## Finding the shear strain ε_xy for a set energy above the undeformed crystal in CdS (zinc blende)

Runs with LDA in the unnamed code determine the shear strain ε_xy at which CdS (zinc blende) has an energy above the undeformed crystal of 1.0 meV/atom, within 0.2 meV/atom. Only the settings +0.29, +0.57, +0.86, +1.14, +1.43, +1.71 and +2 % are available for this search.

Starting at +0.29 %, the calculation gives 0.1 meV/atom. So far the result is too low, and the energy rises as the crystal is deformed further. The next run therefore uses +0.86 % and yields 0.6 meV/atom.

The last step moved the right way but not far enough, so the next run goes further, to +1.14 %. It gives 1.1 meV/atom. With this result inside the tolerance, the search concludes after three runs.

The runs above are summarized in the next table, in the order in which they took place.

| strain (%) | energy above the undeformed crystal (meV/atom) |
|---|---|
| 0.29 | 0.1 |
| 0.86 | 0.6 |
| 1.14 | 1.1 |